A search among films with (11-20) faces for a chosen ionisation energy

The question was which of 15 films with (11-20) faces had an ionisation energy of 5.7 eV, within 0.1 eV. The ionisation energy was calculated for one candidate at a time with RPBE in GPAW. The structures used here had previously been relaxed with PBEsol. Before the search, the band gap of every candidate was available from earlier work, and these values were tabulated as follows.

| candidate | crystal structure | film | band gap (eV) |
|---|---|---|---|
| CdZnS2(11-20) | P3m1 | 5.9 Å | 2.441 |
| AlAs(11-20) | wurtzite | 4.0 Å | 2.069 |
| LiTaO3(11-20) | R3c | 7.7 Å | 2.987 |
| Al2Ga4SbAsP4(11-20) | – | 8 Å, As at the surface | 1.041 |
| Mg2AsCl(11-20) | R3m | 8.7 Å | 1.030 |
| Si2GeSn(11-20) | P3m1 | 8.1 Å, H-capped | 1.428 |
| CdSe(11-20) | wurtzite | 10.8 Å | 1.559 |
| GaAlN2(11-20) | P3m1 | 9.4 Å | 2.448 |
| Cu2AsBr(11-20) | P3m1 | 7.1 Å | 0.263 |
| In2SbAs(11-20) | P3m1 | 6.7 Å | 0.772 |
| Ga2Te3(11-20) | R-3m | 8.1 Å | 0.830 |
| Zn3Te2Se(11-20) | P3m1 | 4.2 Å | 2.784 |
| GaInAsN(11-20) | P3m1 | 5.4 Å | 0.253 |
| GaAlP2(11-20) | R3m | 5.8 Å | 0.504 |
| K4ZnAs2(11-20) | R-3m | 14.2 Å | 0.477 |

Previous results for films with (11-20) faces indicated that the band gap and the ionisation energy mostly rose together, with a larger band gap usually meaning a higher ionisation energy. This informed the selection. The calculation for In2SbAs(11-20), the first candidate, gave 4.9 eV. To bring the value up, the search moved to a larger band gap: CdSe(11-20), with 1.559 eV, gave 5.7 eV. After two runs, CdSe(11-20) was found to meet the target with 5.7 eV.